The task is to find which of 9 crystals of space group Fm-3m that contain nickel comes to a mean nearest-neighbour distance of 2.4663 Å, allowing 0.0200 Å. The candidates are calculated with PET-OMat-S in UPET 0.3.1, one at a time.

The mean atomic mass of each candidate is already known and is listed in the table below.

```
candidate  mean atomic mass (u)
NiCu3                      62.3
Ni3Si                      51.0
Na2NiF6                    24.3
Rb2NiF6                    38.2
ZrNiF6                     33.0
K2NiF6                     27.9
Ba2NiMoO6                  52.5
Cs2NiF6                    48.7
Fe3Ni                      56.6
```

The choice of candidates was guided by a trend seen in earlier results for crystals of space group Fm-3m that contain nickel: those with a higher mean atomic mass mostly have a larger mean nearest-neighbour distance.

Starting with Rb2NiF6, the mean nearest-neighbour distance comes out as 2.0823 Å. This is too low, so the next candidate has a higher mean atomic mass: NiCu3, with 62.3 u. It gives 2.4645 Å. This result is close enough to the target of 2.4663 Å, so the search ends with this crystal after two runs.